## Memo: thickness of a film with (001) faces needed to reach a target density of states near the Fermi level for Ti (fcc)

Target: a density of states near the Fermi level of 2.195 states/eV per atom for Ti (fcc), within 0.020 states/eV per atom. The setting varied is thickness of a film with (001) faces, and the density of states near the Fermi level is calculated with PBE using PySCF 2.15.1. Prior to the calculations, each structure was relaxed with PBEsol. Only the following settings can be checked: 6.1, 10.1, 14.2 and 18.3 Å.

Starting at 10.1 Å yields 1.896 states/eV per atom.

That is too low, and one run does not show which way to go. A second run at 18.3 Å gives 1.812 states/eV per atom.

Reversing direction to 6.1 Å yields 2.209 states/eV per atom.

This lies within tolerance of the target of 2.195 states/eV per atom, and the search ends after three runs.